Screening of crystals with the fluorite structure for a target Debye temperature

We sought, among 13 crystals with the fluorite structure, a crystal with a Debye temperature of 221 K, within 20 K. The Debye temperature was calculated for one candidate at a time with MACE-MPA-0 in MACE. The table below gives the mean nearest-neighbour distance of each candidate, taken from earlier calculations.

| candidate | mean nearest-neighbour distance (Å) |
|---|---|
| ZrO2 | 2.233 |
| CrH2 | 1.778 |
| SrCl2 | 3.044 |
| NiSi2 | 2.359 |
| CoSi2 | 2.329 |
| SrI2 | 3.486 |
| NbO2 | 2.188 |
| TbH2 | 2.264 |
| AuO2 | 2.184 |
| NbH2 | 1.971 |
| VH2 | 1.824 |
| SrBr2 | 3.222 |
| PbF2 | 2.603 |

For crystals with the fluorite structure, earlier calculations indicate that the Debye temperature is mostly lower where the mean nearest-neighbour distance is larger. This relation informed the order in which candidates were examined. The calculation for NiSi2, the first candidate, gives 458 K. Being above the target, this result points to a larger mean nearest-neighbour distance. SrCl2, with 3.044 Å, was therefore calculated next and gives 230 K. This crystal is therefore the one sought, and the search ends here.